Selection of carbon-doped crystals that contain nitrogen by gap between filled and empty levels

The question was which of 12 carbon-doped crystals that contain nitrogen had a gap between filled and empty levels of 0.54 eV, within 0.04 eV. It was answered by PBE calculations in VASP, one candidate after another. Before the search, the change in volume per atom of each candidate was already known from earlier calculations:

```
candidate,crystal structure,defect,change in volume (%)
NaH2N,Fddd,"C-doped, cell of 32 atoms",1.970
MgTiN2,Pnma,"C-doped, cell of 32 atoms",0.727
BaSiN2,Cmce,"C-doped, cell of 32 atoms",0.869
YScAl4N6,Cm,"C-doped, cell of 36 atoms",0.871
V3Sb3N8,R3,"C-doped, cell of 28 atoms",0.914
Si3N4,I-43d,"C-doped, cell of 28 atoms",1.210
YSc4N5,R-3m,"C-doped, cell of 30 atoms",0.767
TaNO,P2_1/c,"C-doped, cell of 24 atoms",0.692
Si2GeN4,Cc,"C-doped, cell of 28 atoms",1.185
Mg2SiSnN4,I-4,"C-doped, cell of 32 atoms",1.115
ScAlInN3,P-3m1,"C-doped, cell of 48 atoms",0.394
Al3P2N,P3m1,"C-doped, cell of 24 atoms",-0.009
```

Earlier results for carbon-doped crystals that contain nitrogen showed that those with a larger change in volume per atom mostly had a larger gap between filled and empty levels. This guided the choice of candidates.

First, C-doped YSc4N5 was calculated, giving 0.00 eV. The result was below the target, and the next candidate was chosen with a larger change in volume per atom. This was C-doped Si3N4 (1.210 %), which gave 0.89 eV. A straight line through the last two results put the target at a change in volume per atom of about 1.036 %. Of the crystals left, C-doped Mg2SiSnN4 came nearest (1.115 %), and it gave 0.52 eV. This crystal met the target of 0.54 eV and was therefore the one sought.